**Finding the biaxial strain in the (001) plane that gives PdPtSi2 (Pmn2_1) the wanted density**

The question was which biaxial strain in the (001) plane brings the density of PdPtSi2 (Pmn2_1) to 9.945 g/cm³, give or take 0.010 g/cm³. I answered it with PET-OMat-S runs in UPET. We can only run it at -3, -2, -1 and 0 %.

The starting point was -1 %, which gave 9.858 g/cm³. We are too low at this point. It is known that stretching a crystal usually lowers its density. That points to -2 %, which gives 9.947 g/cm³. So -2 % does it, with 9.947 g/cm³. In total I needed two runs.